The strain along [001] under uniaxial stress at which Zn4SeS3 (Pm) attains a chosen minimum direct gap

Here the question is at which strain along [001] under uniaxial stress the minimum direct gap of Zn4SeS3 (Pm) comes to 1.552 eV (within 0.005 eV). Calculations with LDA in GPAW 26.7.0 provide the answer. The geometries used throughout were relaxed beforehand with r2SCAN, a different method from the one used for the properties. Runs are available at -0.75, 0, +0.75 and +1.5 % and at no other settings.

Our first calculation was done at 0 %. It yields 1.585 eV.

This is too high. We needed a second point to see which direction helps and chose +1.5 %, which gives 1.516 eV.

Following a straight line through the two most recent runs, we expect the target around +0.72 %. At +0.75 %, the nearest available setting, we obtain 1.550 eV.

The result falls within the tolerance, so this setting is the one we keep.